Adjusting strain along [100] under uniaxial stress to reach a set mean nearest-neighbour distance in Al3CoCuRu (Amm2)

The aim was to find the strain along [100] under uniaxial stress at which the mean nearest-neighbour distance of Al3CoCuRu (Amm2) reached 2.5332 Å, within 0.0008 Å. Calculations with PBE in GPAW were used to answer this. Only the settings -2.4, -1.2, 0, +1.2 and +2.4 % were available for the runs.

A first calculation was made at -2.4 %. The result was 2.5160 Å. Because stretching a crystal usually moves its atoms apart, a result that was too low indicated which side to search next. The workflow ran -1.2 % and obtained 2.5203 Å.

From the last two runs, a linear estimate placed the target near +2.4 %. The nearest available setting, +2.4 %, gave 2.5328 Å. The result lay close enough to the target of 2.5332 Å, so the search stopped here.